The aim was a maximum zone-centre vibration frequency of 292 cm⁻¹ for KMgAs (P4/nmm), to within 2 cm⁻¹, by adjusting the share of As replaced by Sb. The calculations used PBEsol in VASP. Calculations can only be run at the following settings: 0, 25, 50, 75 and 100 %.

At 100 %, the calculation gives 269 cm⁻¹. Since the starting point was an extreme setting and the result was too low, the search can only move in one direction. The next candidate is 75 %, and it yields 284 cm⁻¹. Linearly, the target would be reached at about 62 %. The nearest setting available is 50 %, and it yields 292 cm⁻¹. This meets the target within the tolerance. The search is complete after three runs.